### Biaxial strain in the (001) plane and the minimum direct gap of Mg3ZnO4 (Pm-3m)

Calculations with PBE in VASP are used to determine the biaxial strain in the (001) plane at which Mg3ZnO4 (Pm-3m) has a minimum direct gap of 3.234 eV, within 0.010 eV. Runs can be carried out at -1.6, -0.8, 0, +0.8 and +1.6 %, and at no other settings.

For the first run, at -1.6 %, the value obtained is 3.295 eV. Because the opening run at the extreme end of the range already produced a value above the target, the search could move in one direction only. At 0 % the result was 3.180 eV. According to a linear estimate from the last two runs, the target lies at about -0.75 %. A run at the nearest available setting, -0.8 %, gives 3.236 eV. With this value inside the tolerance, no further runs are needed.